Among 13 crystals that contain gold, I searched for one whose density equals 14.7 g/cm³ to within 0.3 g/cm³, using LDA calculations in Quantum ESPRESSO 7.5, one candidate at a time.

The following table lists the mean atomic mass of each candidate, which was known before the search.

```
candidate	structure	mean atomic mass (u)
CdAu	NiAs type	154.7
Mn2FeAuO4	Pmmm	53.3
YAu	CsCl type	142.9
BaAu5	P6/mmm	187.0
LaAu	CsCl type	167.9
ZnAu	CsCl type	131.2
ScAu	CsCl type	121.0
Cu2Au	CdI2 type	108.0
Li2Au	I4/mcm	70.3
AgAu2Sn	P-6m2	155.1
AlAuSe2	I-42d	95.5
TiMn2AuO4	Pmmm	52.3
LiCdAu2Pt4	Pmmm	161.7
```

Among crystals that contain gold, a higher mean atomic mass has mostly gone with a higher density in earlier results, and I chose candidates accordingly.

The density of Li2Au, the first candidate, is 7.0 g/cm³. Because this is too low, I picked LaAu next, with a higher mean atomic mass (167.9 u). The calculation yields 11.2 g/cm³. Since the result falls short of the target, the next candidate has a higher mean atomic mass. I took BaAu5 (187.0 u) and obtained 14.9 g/cm³. This crystal is therefore the one I was looking for.